# Zn3HgS4 (P3m1): the biaxial strain in the (0001) plane for a given band gap

Wanted is the biaxial strain in the (0001) plane at which the band gap of Zn3HgS4 (P3m1) comes to 1.292 eV, give or take 0.003 eV. The answer comes from calculations with r2SCAN in the unnamed plane-wave code. Runs are possible only at -2, -1, 0, +1 and +2 %.

The search starts at +2 %. The result is 1.302 eV. At the extreme setting of the first run, the value is too high. This leaves settings on one side only. The search moves to +1 %. It gives 1.294 eV. The result is close enough to the target. No further runs are needed.